Using GPAW 26.7.0 with PBEsol, I went through 15 films that contain silicon one at a time to find one with a density of states near the Fermi level of 0.513 states/eV per atom, within 0.020 states/eV per atom.

For each candidate, the mean nearest-neighbour distance from earlier calculations is as follows.

```
candidate        crystal structure                     film  mean nearest-neighbour distance (Å)
Si2GeC(11-20)                  R3m                    5.3 Å                                2.001
TiSi2(010)                    Fddd                    8.2 Å                                2.496
NbWSi3Ge(010)                 Amm2                    9.2 Å                                2.588
W3Si4Ge2(001)                 C2/m                    4.5 Å                                2.502
BaSi(001)                     Cmcm                   10.2 Å                                2.873
TaSiC2(10-10)               P6_3mc                    8.3 Å                                1.923
PdRuSiGe(100)                 P2_1                    9.6 Å                                2.464
ZrSi2(001)                    Cmcm                   11.0 Å                                2.527
ZrTiSi4(001)                  C2/m                   14.4 Å                                2.501
MoSi3C4(11-20)                P3m1                    4.6 Å                                1.839
Lu2Al2SiGe(100)               Imm2                    4.0 Å                                2.616
TiNbSi4(010)                P2_1/m                    3.6 Å                                2.442
W2MoSi5As(100)                   –  12 Å, As at the surface                                2.519
NbSiAs(100)                 P4/nmm                    5.2 Å                                2.568
TiTaSi4(110)                  F222                    6.2 Å                                2.447
```

The choice leans on earlier results for films that contain silicon, where a larger mean nearest-neighbour distance has mostly meant a higher density of states near the Fermi level.

1. The first run is for ZrTiSi4(001): 0.253 states/eV per atom.
2. The result is below the target, so the next candidate should have a larger mean nearest-neighbour distance. BaSi(001) has 2.873 Å and comes out at 0.781 states/eV per atom.
3. A straight line through the last two results puts the target at a mean nearest-neighbour distance of about 2.684 Å. Among the remaining candidates, Lu2Al2SiGe(100) comes nearest, at 2.616 Å. It gives 0.796 states/eV per atom.
4. With Lu2Al2SiGe(100), the result moved off target despite its mean nearest-neighbour distance. The search goes on. Since the value is too high, we turn to W3Si4Ge2(001), with a smaller mean nearest-neighbour distance of 2.502 Å. The result is 0.501 states/eV per atom.

So this crystal is the one, and no further candidates need checking.